The target is a band gap of 1.8 eV ± 0.1 eV for MoS2 (P6_3/mmc). The number of layers is varied, and each setting is evaluated with LDA in FLEUR. Prior to these calculations, the structures had been relaxed using PBE+D3(BJ). Runs can be carried out at 1, 2, 3 and 5 layers and at no other settings.

An initial calculation at 2 layers resulted in 1.1 eV. As the result lies below the target and the trend is not yet known, a second point was calculated at 5 layers, with the result 0.8 eV.

The step was in the wrong direction. A run at 1 layer, on the other side, resulted in 1.8 eV. This is within the tolerance of the target, and the search was ended after three runs.